For Ga2In2SbP3 (Cm), the in-plane stress depends on the biaxial strain in the (010) plane. We look for the setting that gives -3.8 GPa, within 0.4 GPa, using PBEsol in VASP 6.6.1. Not every setting can be computed. The runs are limited to -3, -1.5, +1.5 and +3 %.

At -1.5 %, the starting point, the value comes out as -1.9 GPa.

Here the result is too high. Since more stretching needs more tensile stress, we can tell where to look rather than guess. The next run uses -3 %, and it yields -3.8 GPa.

That is close enough to -3.8 GPa, and we can stop here.